What share of Te replaced by Se puts the Young's modulus of MgGa2Te4 (I-4) at 46.55 GPa? Within 0.70 GPa is good enough. We try settings one by one with PBEsol in the unnamed plane-wave code. Runs are possible at 0, 25, 50, 75 and 100 %. That's the full list.

Start with 25 %. It comes out at 40.98 GPa. That's too low. One run doesn't tell us which way to go. So we try 75 % next. It gives 45.37 GPa. Put a straight line through those two points. The target sits at roughly 88 %. We run 100 %, the nearest setting, and get 48.63 GPa. Look at 75 % and 100 %. They are next to each other, and 46.55 GPa lies between their results. But neither is within the tolerance. 75 % is closer, with 45.37 GPa. If we join the two results with a straight line, we reach 46.55 GPa at roughly 84 %.